Calculations with PBE+U in VASP are used, one candidate at a time, to find which of 14 crystals of space group Pnma reaches a maximum atomic spin moment of 2.98 μB, allowing 0.20 μB. Earlier calculations give the volume per atom of each candidate, as listed in the table below.

```
candidate,volume per atom (Å³)
EuPtSb,24.27
KNa2VO3,15.85
Eu2MoB2,22.42
NaMnNO4,10.59
EuCdNi2Cu3,15.87
NaMnAsO4,13.38
FeCoGeO4,11.74
LiMnAlO4,9.60
CsMnPO4,18.88
NaMnPO4,12.35
LiFeCuO2,10.94
NaTiFeO4,11.42
CaGd2Se4,27.95
MgCrCoO4,9.27
```

For crystals of space group Pnma, earlier calculations indicate that where the volume per atom is larger, the maximum atomic spin moment is mostly larger as well. This trend steers the search.

1. First to be calculated is CsMnPO4, which comes out at 4.59 μB.
2. To bring the result down, a crystal with a smaller volume per atom is needed, and NaMnAsO4, with a volume per atom of 13.38 Å³, gives 4.64 μB.
3. The result for NaMnAsO4 moved away from the target, against the rule of thumb, so the volume per atom is clearly not all that counts. The search continues nonetheless. To bring the result down, a crystal with a smaller volume per atom is needed, and MgCrCoO4, with a volume per atom of 9.27 Å³, gives 2.93 μB.

This meets the target of 2.98 μB within the tolerance, so this crystal is the match, after three runs.